### Candidate search for a given volume per atom among crystals that contain indium

Among 10 crystals that contain indium, one with a volume per atom of 10.705 Å³ ± 0.600 Å³ is sought. Each candidate is calculated in turn, using SevenNet-0+D3(BJ) in SevenNet 0.13.0.

Known mean atomic mass for all candidates:

| candidate | mean atomic mass (u) |
|---|---|
| GaIn3As4 (P-43m) | 89.2 |
| InN (wurtzite) | 64.4 |
| Y2InCu3O6 (C2/m) | 48.3 |
| AlGaIn2O6 (R3) | 42.2 |
| Ga3In3Se4S2 (Cm) | 77.8 |
| Y3Al2In3N8 (Cm) | 48.6 |
| In3BiO6 (R3) | 64.9 |
| GaInTeSe (P-6m2) | 97.8 |
| La2TiInO6 (R-3) | 53.7 |
| AlGa2InO6 (R3) | 37.7 |

The choice relies on earlier results for crystals that contain indium: where the mean atomic mass is higher, the volume per atom is mostly larger.

GaInTeSe is calculated first: 29.465 Å³.

Too high. Next is AlGaIn2O6, with the lower mean atomic mass of 42.2 u, giving 11.034 Å³.

With a target of 10.705 Å³, this crystal meets the criterion, and no further crystals are needed.